Target: a lattice parameter a of 3.8721 Å for Ga2TeSe (single layer), within 0.0040 Å. The setting varied is share of Se replaced by S, and each run is carried out with PET-MAD-S 1.6 in UPET. The permitted settings are fixed at 0, 33.3, 66.7 and 100 %, and no other values can be requested.

Starting at 33.3 % gives a value of 3.8994 Å. Since the value is too high and one run gives no sense of direction, 100 % is tried next. The result is 3.8429 Å. The last two runs, joined by a straight line, point to about 66 %. Running at the nearest available setting, 66.7 %, gives 3.8706 Å. With this value inside the tolerance, the workflow finishes.